At which biaxial strain in the (001) plane does KGaSe2 (I-42d) attain a minimum direct gap of 1.513 eV (tolerance 0.010 eV)? This is addressed with PBEsol calculations performed in GPAW. Calculations are available only at the following settings: 0, +0.8, +1.6 and +2.4 %.

The search starts at 0 %, giving 1.728 eV. With the first result, obtained at the end of the range, exceeding the target, the remaining candidates all lie on one side. +1.6 % follows and yields 1.584 eV. From a straight line through the last two runs, the target lies at about +2.39 %. The run at +2.4 %, the closest available setting, gives 1.517 eV. As this is within tolerance of the target value, no further runs are needed.